Goal: a minimum direct gap of 0.78 eV for SiGe (R-3m), within 0.02 eV, by choosing the biaxial strain in the (0001) plane. Method: PBEsol, run in GPAW. Only the settings -1, -0.5, 0, +0.5 and +1 % are open to us.

The search starts at −0.5 %, which gives 0.93 eV. We are above the target. To learn the direction, a second run is needed. At −1 % it gives 1.00 eV. Draw a straight line through the last two results. It meets the target near +0.57 %. We run the nearest setting, +0.5 %, and get 0.79 eV. This falls within the tolerance. No further runs are needed.